# Search among crystals of four elements for a chosen mean nearest-neighbour distance

This entry searches 14 crystals of four elements for a mean nearest-neighbour distance of 2.645 Å, within 0.030 Å. Each candidate is calculated in turn with PBEsol in Quantum ESPRESSO 7.5.

The mean atomic mass is available for all candidates before the search. The list follows.

| candidate | structure | mean atomic mass (u) |
|---|---|---|
| InB3As2N2 | R3m | 40.6 |
| Na2ScInF6 | Fm-3m | 32.0 |
| V4Al2CO | P-3m1 | 35.7 |
| NaAgHgO2 | I4mm | 72.7 |
| LaYRu4Si4 | Cmmm | 74.4 |
| SnPbTeO2 | I4mm | 97.1 |
| YScAl2O6 | Fm-3m | 28.4 |
| Ba2LaNbO6 | C2/m | 60.2 |
| CaBeSeS | P3m1 | 40.0 |
| MgHg2Te2S | Imm2 | 118.8 |
| GeSnPbC | R3m | 102.6 |
| AlB2PN2 | I-4m2 | 17.9 |
| Al3InSbN3 | Pm | 44.9 |
| SrCaRuO4 | I4mm | 41.8 |

Among crystals of four elements, those with a higher mean atomic mass mostly have a larger mean nearest-neighbour distance. The search uses this as a guide. Starting with Ba2LaNbO6 gives 2.173 Å. Below the target. The search turns to MgHg2Te2S, whose mean atomic mass is 118.8 u, a higher value. Its result is 2.661 Å. This crystal is the match. The search took two runs.